Which of 10 films with (110) faces has an electron affinity of 1.774 eV, within 0.100 eV? I calculated the electron affinity with PBEsol in GPAW, one candidate at a time. For each candidate, the band gap is already known from earlier calculations. I collect these values in the following table.

| candidate | crystal structure | film | band gap (eV) |
|---|---|---|---|
| InP(110) | zinc blende | 16.7 Å | 1.0 |
| H4BrN(110) | P-43m | 11.2 Å | 3.8 |
| InAgS2(110) | I-42d | 6.2 Å | 1.5 |
| Sb2AsS2(110) | C2/m | 7.3 Å | 1.0 |
| Mg2Si(110) | antifluorite | 4.5 Å | 0.5 |
| AlCuS2(110) | I-42d | 7.4 Å | 1.7 |
| NaLiCl2(110) | P4/mmm | 10.7 Å | 5.3 |
| ZnSe2(110) | Pa-3 | 6.6 Å | 0.8 |
| RbAuO(110) | I4/mmm | 7.0 Å | 1.5 |
| GaAgTe2(110) | I-42d | 4.5 Å | 1.8 |

For films with (110) faces, earlier results indicate that a larger band gap mostly goes with a smaller value of electron affinity, and I chose the candidates with this in mind. My first calculation was for InP(110). The result is 4.208 eV. Too high, so I looked for a larger band gap and took H4BrN(110) (3.8 eV). The result is 1.811 eV. This is the crystal sought, with a value that matches 1.774 eV within the tolerance.